This section determines which share of Zn replaced by Cd brings the density of MgZn2O3 (Cm) to 5.8 g/cm³ within 0.1 g/cm³, using LDA in VASP. Calculations are available only at 0, 25, 50, 75 and 100 %.

The first run, at 25 %, gives 5.2 g/cm³.

The value falls short of the target, but one run alone does not reveal the direction to go. A second run at 50 % gives 5.4 g/cm³.

A straight line through the previous two results crosses the target at about 100 %. Taking the nearest available setting, 100 %, yields 5.8 g/cm³.

This satisfies the tolerance around the target 5.8 g/cm³, and the search concludes after three runs.